### A crystal with the wanted band gap among crystals that contain silicon

We search 9 crystals that contain silicon for one with a band gap of 3.7 eV, give or take 0.2 eV, running HSE06@PBE in GPAW 26.7.0 for one candidate at a time. Before these calculations, another method, r2SCAN, relaxes the crystal structures. The table below gives the mean atomic mass, known in advance, for each candidate.

```
candidate     structure  mean atomic mass (u)
Si2SnO6            C222                 30.10
SnSiO4            P-3m1                 35.13
Si3Ge5             P3m1                 55.93
HfWSi2O8           Imm2                 45.54
Si3SnO8              P2                 27.58
MgCdSi2As2P2        P-4                 50.58
SiGe5              Imm2                 65.21
Si14GeSn             Cm                 36.53
ZrSiO4               P2                 30.55
```

The choice follows a trend from earlier results: in crystals that contain silicon, the mean atomic mass and band gap mostly move in opposite directions, so a higher mean atomic mass points to a smaller band gap.

We start with HfWSi2O8 and get 1.5 eV. Too low. We pick SnSiO4 with a lower mean atomic mass of 35.13 u and obtain 3.7 eV. The result meets the target of 3.7 eV, so this crystal is the answer.